### On the biaxial strain in the (001) plane at which Cs4SnPbSe6 (Cm) attains a set volume per atom

For Cs4SnPbSe6 (Cm), the biaxial strain in the (001) plane is varied until the volume per atom equals 43.6 Å³ within 0.1 Å³. All runs use PET-OMat-S in UPET. Runs can be performed at the following settings only: 0, +1, +2 and +3 %.

The search begins at +1 %, which gives 44.2 Å³.

The value so far is too high. Since stretching a crystal usually gives it more volume, 0 % was run next. It gave 43.6 Å³.

This is within the tolerance of the target, and the search ends.